At which share of Se replaced by Te does the lattice parameter c of Cd4Se3S (Pmm2) reach 6.36 Å, within 0.02 Å? This is answered here by calculations with Stillinger-Weber in LAMMPS 22 Jul 2025. The data set covers the settings 0, 33.3, 66.7 and 100 % and no others.

A first calculation at 66.7 % yields 6.27 Å. This is too low, and with only one run it is not yet clear which way to go. A second run is therefore made at 33.3 %, giving 6.13 Å. A straight line through the last two runs reaches the target at about 88 %. The nearest available setting is 100 %, which gives 6.35 Å. Since this lies within the tolerance, the search is finished.